Finding a target refractive index among crystals with the half-Heusler structure

The goal here is to find, among 14 crystals with the half-Heusler structure, one with a refractive index of 3.22, within 0.10. Candidates were calculated one after another with PBEsol in Quantum ESPRESSO 7.5.

The table lists the minimum direct gap of the candidates, as obtained in earlier calculations.

```
candidate  minimum direct gap (eV)
MgHF                         4.134
TiCoSb                       1.810
ZrRhAs                       1.407
TaIrSn                       1.536
HfPdSi                       1.466
CaHF                         4.955
BaHF                         3.710
ZrCoBi                       1.727
TiPdGe                       1.524
LiMgP                        2.426
TaIrSi                       1.357
SrHF                         4.556
TaRuP                        1.575
NaSrSb                       1.652
```

Within crystals with the half-Heusler structure, the minimum direct gap and the refractive index have mostly moved in opposite directions in earlier results: a larger minimum direct gap, a lower refractive index. That helps decide where to look.

1. Starting with SrHF, the calculated refractive index is 1.68.
2. The value falls short, which points to a crystal with a smaller minimum direct gap. Next is LiMgP (2.426 eV), giving 2.65.
3. That is too low, so a crystal with a smaller minimum direct gap comes next: TiCoSb, with a minimum direct gap of 1.810 eV. It gives 4.46.

The search ends without a crystal to report. Its rule and the results so far say the minimum direct gap should lie between 1.810 eV and 2.426 eV, yet every candidate left untried falls outside that range. The nearest result was 2.65, for LiMgP. The target had been 3.22, and three runs were made in total.